Si3Ge3PbC (R3m): search over pressure for a target mean nearest-neighbour distance

Aim of this series: the pressure giving Si3Ge3PbC (R3m) a mean nearest-neighbour distance of 2.1890 Å within 0.0020 Å, found from runs with PBEsol in GPAW. Runs were possible only at 0, 1.5, 3 and 6 GPa.

A first calculation at 1.5 GPa gave 2.1751 Å.

Result too low. Because pressure usually brings the atoms closer together, the search moved to 0 GPa, which returned 2.1877 Å.

The search ended here, since the result was inside the tolerance. Total: two runs.